### The pressure required for a given density of InPS4 (I-4)

This entry determines the pressure at which InPS4 (I-4) attains a density of 3.384 g/cm³, within a tolerance of 0.020 g/cm³. The calculations use PBE and were run in VASP 6.6.1. Calculations can be performed only at the following settings: 0, 1, 2, 3 and 4 GPa.

The initial run is made at 0 GPa. It gives 2.910 g/cm³.

The value obtained so far is too low. Since pressure raises the density, the next run is made at 2 GPa, which gives 3.195 g/cm³.

Drawing a straight line through the two most recent results, one expects the target at roughly 3.3 GPa. At 3 GPa, the nearest setting to this, the value is 3.302 g/cm³.

A linear estimate from the last two results places the target near 3.8 GPa. The run is therefore made at 4 GPa, the closest setting available, and yields 3.396 g/cm³.

The deviation from the target is within the tolerance, and the search ends here.